Problem: find the strain along [1-100] under uniaxial stress for which the calculated volume per atom of ZrHfCN (P3m1) lies within 0.020 Å³ of 12.052 Å³. Method: PBEsol, in VASP. Only the following settings are available for runs: -2.4, -1.2, 0, +1.2 and +2.4 %.

Starting at -1.2 %, we find 11.973 Å³. Our current result is too low. We know that stretching a crystal usually gives it more volume, and this tells us to move to +1.2 %. There the value is 12.138 Å³. Drawing a straight line through the last two results, we expect the target near -0.1 %. We run at 0 %, the closest setting available, and obtain 12.054 Å³. We have reached the target of 12.052 Å³ within the tolerance, which ends the search.